## A search of crystals of three elements for a given band gap

Goal: a band gap of 5.278 eV, within 0.200 eV, among 13 crystals of three elements. Candidates are run singly with PBE in SIESTA.

Earlier calculations provide the following mean nearest-neighbour distances for the candidates.

| candidate | mean nearest-neighbour distance (Å) |
|---|---|
| Zr3HfO8 (I-42m) | 2.078 |
| BaSrSb6 (P4/mmm) | 3.478 |
| HfSiO4 (I4_1/amd) | 1.727 |
| VInO4 (I4_1/amd) | 1.803 |
| Zn4Se3S (Cm) | 2.439 |
| NiAg2Sn (Pmmn) | 2.765 |
| Al3BiAs2 (I-4m2) | 2.564 |
| AlCuTe2 (P3m1) | 2.601 |
| BaBeS2 (P3m1) | 2.351 |
| NaVO3 (C2/c) | 1.833 |
| Na6ZnGa2 (R-3m) | 2.923 |
| FePd2Pt (Pmmm) | 2.709 |
| CoRuMo2 (P4/mmm) | 2.658 |

The choice is guided by earlier results for crystals of three elements: where the mean nearest-neighbour distance is larger, the band gap is mostly smaller.

The search starts with NiAg2Sn: band gap is 0.000 eV.

To raise the value, HfSiO4 (mean nearest-neighbour distance 1.727 Å, so smaller) is tried: 5.167 eV.

The target is met within the tolerance, and this crystal ends the search.